The aim is to find the biaxial strain in the (11-20) plane at which the in-plane stress of GaInO3 (R3c) reaches 7.611 GPa, within 0.900 GPa. This is determined by calculations with PET-MAD-S 1.6+D3(BJ) in UPET. Calculations are available only at the following settings: -3, -1.5, +1.5 and +3 %.

A first calculation at -3 % gives -10.574 GPa. It is known that more stretching needs more tensile stress. As the value was too low, the search moved to -1.5 %, and the result was -4.953 GPa. From a straight line through the two latest runs, the target lies at about +1.9 %. The nearest setting available is +1.5 %. It gives 4.352 GPa. A straight line through the last two runs reaches the target at about +2.6 %. The nearest available setting is +3 %, which gives 7.980 GPa. This lies within the tolerance of the target value, and the search ends here.

For reference, the runs are tabulated below in the order in which they were made.

```
strain (%)  in-plane stress (GPa)
-3                        -10.574
-1.5                       -4.953
1.5                         4.352
3                           7.980
```